The goal is a mean nearest-neighbour distance of 2.670 Å, within 0.001 Å, for Li2BiSbS4 (Pmma). The setting to adjust is the pressure, and each run uses PBEsol in SIESTA. The settings that can be run are 0, 0.5, 1 and 1.5 GPa, and nothing in between.

The search begins at 0 GPa, which gives 2.679 Å. So far the result is too high, and it is known that pressure usually brings the atoms closer together. The search therefore continues with 0.5 GPa and obtains 2.673 Å. Continuing in the same direction, a run at 1 GPa yields 2.668 Å. Between the neighbouring settings 0.5 GPa and 1 GPa, the results bracket 2.670 Å, yet both miss the tolerance. Of the two, 1 GPa comes closest with 2.668 Å. Interpolating linearly, the target would be reached near 0.80 GPa.